The aim here is to find the pressure at which the lattice parameter a of LiAl2Ni (Heusler) reaches 5.865 Å, within 0.007 Å. The calculations use PBE in Quantum ESPRESSO. Calculations were possible only at 0, 2, 4 and 8 GPa.

We start at 0 GPa, which gives 5.889 Å. The value so far is too high. Since pressure usually shortens the lattice parameters, the next setting should lie on the side that corrects this, so we try 2 GPa, which gives 5.852 Å. Neither 0 GPa nor 2 GPa brings the result within the tolerance, although the target of 5.865 Å lies between the two, and no setting sits between them. The best we can do is 2 GPa, which gives 5.852 Å. Drawing a straight line between the two results, the target would be reached at about 1.3 GPa.